## Finding the strain along [0001] under uniaxial stress that gives InP (wurtzite) a chosen volume per atom

The question is which strain along [0001] under uniaxial stress brings the volume per atom of InP (wurtzite) to 25.94 Å³, within 0.02 Å³. Calculations with Vashishta in LAMMPS answer it. The available settings are -1, 0, +1 and +2 %. No others can be run.

At 0 %, the first result is 25.84 Å³. The value so far is too low. It is known that stretching a crystal usually gives it more volume. This points to +1 %. The run there gave 25.94 Å³. At +1 %, the result is 25.94 Å³. This meets the target of 25.94 Å³. The search took two runs.